Tuning the minimum direct gap of MoTeSe (single layer) by biaxial strain in its plane

Aim: find the biaxial strain in its plane at which MoTeSe (single layer) has a minimum direct gap of 1.385 eV (tolerance 0.020 eV). Method: GLLB-SC, run in GPAW 26.7.0. Structures were relaxed beforehand with r2SCAN. Possible settings for the runs: 0, +1.2, +2.4 and +3.6 % only.

The first calculation, at 0 %, comes out at 1.648 eV. An end setting was used first and its value is too high. Only one side is left to search, and +2.4 % comes next, with 1.380 eV. This is close enough to 1.385 eV, so the search ends here, after two runs.